The aim is to find the biaxial strain in the (001) plane for which Mn3Co3Sn2 (P-4m2) has a density of states near the Fermi level of 1.097 states/eV per atom, to within 0.004 states/eV per atom. Calculations with PBEsol, carried out in VASP, serve this purpose. The set of permitted settings comprises -2.4, -1.6, -0.8 and 0 % and nothing beyond these.

The first run, at 0 %, gives 1.078 states/eV per atom. The search began at the edge of the range of settings, where the computed value proved too low. All remaining candidates lie on a single side, and among them −0.8 % is examined next, with a result of 1.099 states/eV per atom. This agrees with the target within the tolerance, so no further calculation is required. The exact target of 1.097 states/eV per atom would, according to interpolation between the runs, be attained at about −0.724 %.